Searching crystals of space group P4/mmm for a given maximum zone-centre phonon frequency without LO shift

The task is to find, among 15 crystals of space group P4/mmm, a crystal with a maximum zone-centre phonon frequency without LO shift of 254 cm⁻¹ within 10 cm⁻¹. We use r2SCAN in GPAW and treat the candidates one by one. Previous calculations provide the mean nearest-neighbour distance of all candidates, and the following table summarizes them.

\begin{tabular}{lr}
\hline
candidate & mean nearest-neighbour distance (Å) \\
\hline
CoPt & 2.6639 \\
K2PdCl4 & 2.5800 \\
Li2IBr & 2.8821 \\
InSnTe2 & 3.1323 \\
Ge2TeSe & 2.8978 \\
NaYAsBr & 2.8845 \\
Al2CoRu & 2.5146 \\
NiRu & 2.5754 \\
RbZn4As3 & 2.6505 \\
NiIrSi4 & 2.3723 \\
ZnNi & 2.4862 \\
PtRu & 2.7173 \\
LiAlAg2 & 2.7238 \\
ZrTaC2 & 2.2780 \\
Al2CuRu & 2.5732 \\
\hline
\end{tabular}

The choice of the next candidate follows a trend seen in earlier results for crystals of space group P4/mmm: a larger mean nearest-neighbour distance mostly comes with a lower maximum zone-centre phonon frequency without LO shift.

We begin with ZrTaC2, which gives 620 cm⁻¹.

We are above the target and move to NaYAsBr, whose mean nearest-neighbour distance of 2.8845 Å is larger. This gives 188 cm⁻¹.

The last two results, joined by a straight line, point to a mean nearest-neighbour distance of about 2.7918 Å. Of the candidates left, LiAlAg2 (2.7238 Å) comes closest, and its calculation returns 364 cm⁻¹.

A straight line through the last two results puts the target at a mean nearest-neighbour distance of about 2.8242 Å. Among the remaining candidates, Li2IBr comes nearest (2.8821 Å), and it gives 257 cm⁻¹.

This is the crystal the search looks for, and the search ends after four runs.